The aim is to find, among 12 crystals that contain molybdenum, a crystal whose elastic constant C11 equals 535 GPa to within 9 GPa. Candidates are evaluated successively by PBEsol calculations with the unnamed code.

For each candidate, the formation energy has been determined in earlier calculations. These values are collected below.

\begin{tabular}{lr}
\hline
candidate & formation energy (eV/atom) \\
\hline
RuMoGe (P-6m2) & -0.19 \\
TaNb4Mo5 (P4/mmm) & -0.14 \\
TaW2Mo (Heusler) & -0.08 \\
Mo2AlC (P-6m2) & -0.12 \\
TaMo7 (P4/mmm) & -0.07 \\
TaMo2N3 (R32) & -0.78 \\
Nb4MoC2N3 (P-6m2) & -0.91 \\
TiRuMo2N4 (P3m1) & -0.62 \\
WMo3 (P4/mmm) & -0.01 \\
PtIrMo6 (Pm-3) & -0.10 \\
TaNbMo2 (Heusler) & -0.16 \\
VMo3N4 (P-3m1) & -0.77 \\
\hline
\end{tabular}

Within crystals that contain molybdenum, a higher formation energy has mostly been found together with a lower elastic constant C11 in previous results, and this observation informs which candidate is examined next.

Calculation of the elastic constant C11 of VMo3N4, the first candidate, gives 647 GPa.

With the result too high, RuMoGe is selected for its higher formation energy (-0.19 eV/atom). Its calculated value is 449 GPa.

This result is too low, so a crystal with a lower formation energy is chosen next: TiRuMo2N4, with a formation energy of -0.62 eV/atom. It gives 543 GPa.

With this result, the desired crystal has been found after three runs in total.